This brief searches 16 crystals that contain cobalt for a density of 5.41 g/cm³ within 0.30 g/cm³. Candidates are calculated one by one with PBEsol in VASP 6.6.1. Listed below is the mean atomic mass of each candidate, known beforehand.

| candidate | structure | mean atomic mass (u) |
|---|---|---|
| CoHO2 | Pnnm | 23.0 |
| Fe2CoNi | P2/m | 57.3 |
| FeCoPtRh | Pmmm | 103.2 |
| TiAl2Co2Ni | P-4m2 | 46.4 |
| Co4NiCu2Pt | P2/m | 77.1 |
| CoRh2 | fluorite | 88.3 |
| Co5NiIr2 | C2/m | 92.2 |
| CoAg | WC type | 83.4 |
| LaCo4Ni | Cmmm | 72.2 |
| CoPd | Pmmn | 82.7 |
| TiCo2 | cubic Laves | 55.2 |
| CoNi2AgGe4 | Pm | 71.8 |
| CoNi4Pd2Pt | P4mm | 87.7 |
| FeCoBi2O6 | P4mm | 62.9 |
| FeCoPt2 | Heusler | 126.2 |
| Co3NiSi8 | Pmmm | 38.3 |

Among crystals that contain cobalt, a higher mean atomic mass has mostly gone with a higher density in earlier results. The choice follows this. Candidate one is FeCoBi2O6: 8.94 g/cm³. That is too high. The next candidate has a lower mean atomic mass: Co3NiSi8 (38.3 u), which gives 5.07 g/cm³. By a linear estimate, the target corresponds to a mean atomic mass of about 40.5 u. Of the remaining candidates, TiAl2Co2Ni is closest at 46.4 u. Its result is 5.37 g/cm³. Close enough to 5.41 g/cm³, so this crystal is the one looked for.